**Finding a crystal with a chosen formation energy among crystals that contain aluminium**

Which of 11 crystals that contain aluminium had a formation energy of -2.749 eV/atom, within 0.100 eV/atom? To find out, we calculated the formation energy of one candidate at a time, using PBE+U in VASP.

The following table shows the volume per atom for each candidate, taken from earlier calculations.

```
candidate	structure	volume per atom (Å³)
YAl4Ni3O12	Im-3	9.2
EuAl2B2O7	R-3c	14.4
KVAlO4	Cm	16.8
CaAl3NiO7	Cmme	12.6
GdAl9Co2	P6/mmm	17.1
Li16EuAl12	I-43m	18.2
PrEu2Al7Ga4	Immm	20.7
Gd2AlAu7P3	I-4m2	19.5
LiAlNi3O5	C2/m	8.9
VAl2O5	I4_1/amd	11.5
CrAl2F9	P-3m1	12.9
```

Our choice was guided by earlier results for crystals that contain aluminium. In those, a larger volume per atom had mostly come with a higher formation energy.

1. The search started with EuAl2B2O7. The calculation gave -3.246 eV/atom.
2. Since the value was too low, the next candidate needed a larger volume per atom. We took KVAlO4 (16.8 Å³), which gave -2.736 eV/atom.

This crystal met the target of -2.749 eV/atom within the tolerance, so we stopped.